Candidates are drawn from 12 crystals that contain sulfur, and for each in turn the maximum zone-centre phonon frequency without LO shift is calculated with r2SCAN in the unnamed code. The aim is a value of 287 cm⁻¹, within 8 cm⁻¹. Earlier calculations give the mean nearest-neighbour distance of every candidate, as set out in the following table.

\begin{tabular}{lrr}
\hline
candidate & structure & mean nearest-neighbour distance (Å) \\
\hline
Zn2Cd2SeS3 & P3m1 & 2.4207 \\
MgHg2S3 & Imm2 & 2.4878 \\
AlAgSeS & I2\_12\_12\_1 & 2.3721 \\
AlWS4 & Cmmm & 2.3521 \\
Ga3CuP2S2 & P-4m2 & 2.3223 \\
AuPS4 & I-4 & 2.1130 \\
BaSnS2 & P2\_1/c & 2.7098 \\
Zr3Te2S & R32 & 2.8159 \\
Mg2Cd2TeS3 & R3m & 2.5196 \\
PbS & rock salt & 2.9872 \\
Sr3SeS2 & P-3m1 & 3.0486 \\
MgHg4S5 & I-4m2 & 2.5324 \\
\hline
\end{tabular}

For crystals that contain sulfur, earlier calculations indicate that the maximum zone-centre phonon frequency without LO shift is mostly lower where the mean nearest-neighbour distance is larger. The selection of candidates follows this trend. PbS is taken first. Its maximum zone-centre phonon frequency without LO shift is 42 cm⁻¹. The result falls short of the target. The next candidate is therefore Zn2Cd2SeS3, whose mean nearest-neighbour distance is smaller at 2.4207 Å, and it yields 329 cm⁻¹. A linear estimate from the last two results places the target near a mean nearest-neighbour distance of 2.5036 Å. The closest remaining candidate is MgHg2S3, at 2.4878 Å, which yields 346 cm⁻¹. Contrary to the rule of thumb, MgHg2S3 lies further from the target, which shows that the mean nearest-neighbour distance is not all that counts. With the result above the target, BaSnS2 follows, having a mean nearest-neighbour distance of 2.7098 Å, which is larger. Its result is 291 cm⁻¹. This crystal meets the target within the tolerance and is the one sought, found after four runs.